## Volume per atom screening across crystals of space group Imm2 that contain selenium

Sought: a crystal, out of 11 crystals of space group Imm2 that contain selenium, whose volume per atom is within 0.300 Å³ of 29.927 Å³. Method: PBEsol. Program: VASP 6.6.1. One candidate per run. For all candidates the mean atomic mass is available in advance, as listed below.

```
candidate	mean atomic mass (u)
Hg5TeSe4	145
BeCd4Te3Se2	100
SnPb2TeSe2	136
Zn5TeSe2S2	68
Cd7Se6S	92
Cd2HgTe2Se	127
Zn3Hg2Te4Se	119
Au2GeSe3	117
Zn2BeSeS2	47
In4Cu4Se5S3	75
Zn5Te2Se3	82
```

The selection uses a trend seen in earlier results for crystals of space group Imm2 that contain selenium: a higher mean atomic mass mostly comes with a larger volume per atom.

Run 1: BeCd4Te3Se2, volume per atom 29.214 Å³.

Below target, so the next choice is Au2GeSe3, with a higher mean atomic mass of 117 u. It yields 24.777 Å³.

With Au2GeSe3, the result moved away from the target instead of toward it. The mean atomic mass alone does not decide, and the search is continued. Since the result falls short of the target, the search turns to Hg5TeSe4, whose mean atomic mass is higher, at 145 u. Its result is 30.056 Å³.

This meets the target within the tolerance, and the search among the crystals ends here.